Here is a search problem. Which of these 14 crystals that contain manganese has a bulk modulus of 64 GPa to within 3 GPa? We answer it with SevenNet at the SevenNet-0 level, one candidate after another. We start from the volume per atom of the candidates, which earlier calculations provide:

| candidate | structure | volume per atom (Å³) |
|---|---|---|
| MnInNi2 | Pm-3m | 14.0 |
| Mn2BiSb | P-6m2 | 21.8 |
| MnZnCo2F8 | Pm | 12.6 |
| LiMn6In3Sb3 | P-6m2 | 17.8 |
| Mn2ZnCoF8 | P2/m | 13.0 |
| BaNbMnP2 | I-4m2 | 20.6 |
| MgMn2F6 | P-3m1 | 11.5 |
| LaMnCoSi2 | I-4m2 | 16.7 |
| Mn2ZnNi | P4/mmm | 13.0 |
| MnAlFeSb | P2_1 | 14.7 |
| ErMn2AlAs | I4mm | 16.5 |
| LaMnAs | P4/nmm | 20.9 |
| MnFeCoPt | Pmmm | 12.4 |
| MnZnCrAl9 | P-6m2 | 15.3 |

To choose the next candidate, we use a trend from earlier results for crystals that contain manganese: where the volume per atom is larger, the bulk modulus is mostly lower.

Our first calculation is for MnAlFeSb, and it gives a bulk modulus of 101 GPa.

That's above the target. Next is LiMn6In3Sb3, whose volume per atom is larger at 17.8 Å³, and it gives 64 GPa.

This crystal fits the target, and the search is done.